**Picking a crystal by its density of states near the Fermi level from crystals of space group Cmm2**

One of 13 crystals of space group Cmm2 is wanted whose density of states near the Fermi level is 0.715 states/eV per atom within 0.050 states/eV per atom. The density of states near the Fermi level comes from PBEsol runs in VASP 6.6.1, one crystal per run. Table: volume per atom of each candidate, from earlier calculations.

| candidate | volume per atom (Å³) |
|---|---|
| Hf2NbMoC4 | 11.74 |
| TaW2Mo | 16.02 |
| Ta2W3Mo | 16.22 |
| Mg3Sb2As2P2 | 26.49 |
| AlGa3Bi2As2 | 27.01 |
| Pd5Pt3 | 14.68 |
| TaW2Mo3 | 15.81 |
| Ni5Ir3 | 11.91 |
| TiTaMo2 | 16.03 |
| In2B2SbP3 | 19.18 |
| TaW | 16.56 |
| NiWMo2 | 14.24 |
| Co5Ir3 | 11.84 |

The volume per atom serves as a guide here, since earlier results for crystals of space group Cmm2 show that a larger volume per atom mostly comes with a lower density of states near the Fermi level.

First run: Ni5Ir3, giving 1.616 states/eV per atom. The value exceeds the target, so the next candidate has a larger volume per atom. In2B2SbP3, at 19.18 Å³, gives 0.332 states/eV per atom. A straight line through the last two results gives a target volume per atom of about 17.01 Å³. TaW, at 16.56 Å³, is the closest one left and yields 0.718 states/eV per atom. That is the crystal sought. Search complete after three runs.